To see at which pressure Ge (P6_3/mmc) attains an elastic constant C13 of 43.6 GPa, within 1.0 GPa, we run a sequence of calculations with PET-OMAD-S in UPET. We should keep in mind that runs can only be made at the following settings: 0, 1.5, 3 and 6 GPa.

We begin at 0 GPa and obtain 26.7 GPa. The first run used a setting at one end of the available range, and its value came out too low. Only settings on one side remain, so the next run uses 3 GPa. It gives 43.2 GPa. The result is close enough to the target of 43.6 GPa, and no further runs are needed.